GaN (zinc blende): adjusting biaxial strain in the (001) plane to reach a given volume per atom

At what biaxial strain in the (001) plane does the volume per atom of GaN (zinc blende) reach 11.88 Å³, within 0.02 Å³? We answer this with PBE calculations in the unnamed plane-wave code. The settings open to us are limited to -0.75, 0, +0.75 and +1.5 %.

At 0 % the result is 11.76 Å³. The value so far is too low. Since stretching a crystal usually gives it more volume, the next run uses +0.75 %, which gives 11.85 Å³. That step went the right way but not far enough, so we moved on to +1.5 %, which gives 11.93 Å³. No setting meets the tolerance. The target of 11.88 Å³ lies between the results for the neighbouring settings +0.75 % and +1.5 %, but neither is close enough. The closer is +0.75 %, at 11.85 Å³. A straight line between the two results reaches the target at about +1.03 %.